Our question concerns AlBPN (P3m1): which biaxial strain in the (0001) plane yields an in-plane stress of -9.30 GPa within 0.80 GPa? We proceed by running PBE calculations in VASP 6.6.1. Calculations are available only at -2, -1, +1 and +2 %, so the answer has to be one of these settings.

The first run, at -1 %, gives -4.43 GPa. With the value too high, the relevant fact is that more stretching needs more tensile stress. Accordingly the next run uses -2 %, giving -9.23 GPa. This is within the tolerance, so the search ends here.